**Which of the films with (010) faces has the wanted ionisation energy?**

Using GPAW with HSE06@PBE, candidates from 13 films with (010) faces are calculated one by one until the ionisation energy matches 5.5 eV within 0.1 eV. Structures were not relaxed with the method used here but earlier, with PBEsol. From earlier calculations, the band gap is already known for each candidate:

| candidate | crystal structure | film | band gap (eV) |
|---|---|---|---|
| MgZn2O3(010) | Imm2 | 19.4 Å | 3.27 |
| SrSnO2(010) | P2_1/m | 4.4 Å | 3.01 |
| TaNO(010) | P2_1/c | 7.5 Å | 1.72 |
| Cd3Se2S(010) | Imm2 | 19.1 Å | 1.85 |
| AlGa2InS6(010) | Cm | 3.7 Å | 2.46 |
| AlBN2(010) | Cm | 4.1 Å | 2.59 |
| Si2Ge(010) | Imma | 5.8 Å, H-capped | 2.01 |
| AlGa2As3(010) | Imm2 | 18.1 Å | 1.47 |
| TaNbO5(010) | P2_1/m | 9.6 Å | 4.07 |
| AlGaInN3(010) | Cm | 8.1 Å | 2.26 |
| GaAlN2(010) | Cm | 6.3 Å | 3.60 |
| Ga3InAs2P2(010) | Cm | 6.0 Å | 0.93 |
| Al3Ga2P4N(010) | Cm | 7.4 Å | 2.26 |

For films with (010) faces, the band gap and the ionisation energy mostly rise together in earlier results, with a larger band gap going with a higher ionisation energy. The choice below follows this.

Starting with AlGaInN3(010), the result is 6.3 eV. Since the result is too high, we pick a crystal with a smaller band gap, namely AlGa2As3(010) (1.47 eV), and get 5.4 eV. This crystal matches the target of 5.5 eV within the tolerance, so it is the one we were looking for.